This brief records a search among 8 crystals of space group Pmn2_1 that contain oxygen for a mean nearest-neighbour distance of 2.07 Å (tolerance 0.03 Å). Each candidate is calculated in turn with VASP at the PBE level. Known values of mean atomic mass for the candidates are listed in the following table.

| candidate | mean atomic mass (u) |
|---|---|
| TaVO5 | 44.56 |
| GaHO2 | 25.68 |
| TiTaO4 | 48.80 |
| MgCuO2 | 29.96 |
| AlHO2 | 15.00 |
| CdSO4 | 34.74 |
| InHO2 | 36.96 |
| ZnBi2O6 | 64.37 |

Earlier results for crystals of space group Pmn2_1 that contain oxygen show that those with a higher mean atomic mass mostly also have a larger mean nearest-neighbour distance. This relation guides the choice of the next candidate.

The search starts with CdSO4, and the result is 1.62 Å.

The last value being too low, TiTaO4 follows, with a higher mean atomic mass of 48.80 u. It returns 1.98 Å.

Since the value falls short of the target, the next candidate has a higher mean atomic mass. This is ZnBi2O6 (64.37 u), which yields 2.11 Å.

The search ends without a match. Based on the results so far and the rule guiding the search, the wanted crystal should have a mean atomic mass between 48.80 u and 64.37 u, yet none of the untried candidates falls in that range. The closest result was that of ZnBi2O6, at 2.11 Å.